At which strain along [110] under uniaxial stress does the density of HgRu3C (Pm-3m) reach 12.51 g/cm³, within 0.01 g/cm³? Calculations with PBE in VASP 6.6.1 answer this question. Runs are restricted to -3, -2, -1 and 0 %, and no intermediate settings can be computed.

With the first setting, 0 %, the value is 12.37 g/cm³. It is known that stretching a crystal usually lowers its density. As the current value is too low, the next setting is -2 %, and it gives 12.46 g/cm³.

From a linear estimate through the last two runs, the target lies at about -3.1 %. The closest setting, -3 %, gives 12.51 g/cm³. This lies within the tolerance, and the search ends here.